Which of 12 crystals of space group P3m1 that contain silver has a Fermi velocity of 11.12 ×10⁵ m/s, to within 0.30 ×10⁵ m/s? The Fermi velocity is calculated with PBEsol in Quantum ESPRESSO 7.5, one candidate at a time. Each candidate's mean atomic mass is known beforehand. The values are as follows.

```
candidate  mean atomic mass (u)
AlCoAg2                    75.4
AlCuAg                     66.1
GaAgTeSe                   96.0
InAg                      111.3
GaAgO2                     52.4
GaAgSO                     56.4
InAgSO                     67.7
CuAg                       85.7
CoAg                       83.4
In2AgAu                   133.6
CuAgAuSn                  121.8
CuAgIrRu                  116.2
```

Earlier results for crystals of space group P3m1 that contain silver show that those with a higher mean atomic mass mostly have a higher Fermi velocity. This guides the choice here, though the rule is drawn from crystals of space group P3m1 that contain silver only. AlCuAg is calculated first and gives 8.91 ×10⁵ m/s. The result falls short. Choosing a higher mean atomic mass leads to CuAg (85.7 u), which gives 11.11 ×10⁵ m/s. Having found the crystal that meets the target, the search stops after two runs.